The share of Hf replaced by Zr at which the formation energy of HfWN2 (P-6) comes to -1.009 eV/atom, within 0.001 eV/atom, is sought. Calculations were performed with PBE in VASP. No settings other than 0, 33.3, 66.7 and 100 % were considered in the calculations.

A first run is made at 100 %. It gives -1.003 eV/atom. The extreme setting used first gave too high a value. Consequently, only the settings on one side were left to be tried, and the run with 66.7 % followed, yielding -1.008 eV/atom. The deviation from the target is within the tolerance. The search was therefore closed.